To find which of 12 crystals of space group R3 that contain oxygen has a density of 5.289 g/cm³ within 0.100 g/cm³, I calculated the candidates one by one with LDA in CP2K. I used the already known mean atomic masses of the candidates, collected in the following table.

| candidate | mean atomic mass (u) |
|---|---|
| Ag2BiPO6 | 55.2 |
| LaYScAlO6 | 39.6 |
| ScAlGa2O6 | 30.7 |
| ZrMn2SnO6 | 41.6 |
| Mg2TiGeO6 | 26.5 |
| Sc2SnPbO6 | 51.2 |
| ZrMn2PbO6 | 50.4 |
| Sc3GaO6 | 30.1 |
| Ag2BiSbO6 | 64.2 |
| AlGaIn2O6 | 42.2 |
| Ag2BiAsO6 | 59.6 |
| Sc2GaInO6 | 37.0 |

To choose among the candidates, I relied on earlier results for crystals of space group R3 that contain oxygen: in these, the density is mostly higher where the mean atomic mass is higher.

The density of Sc2GaInO6, the first candidate, is 5.519 g/cm³.

To bring the result down, I turned to ScAlGa2O6, which has a lower mean atomic mass of 30.7 u. Its result is 5.273 g/cm³.

The search therefore ends here, with this crystal as the one sought.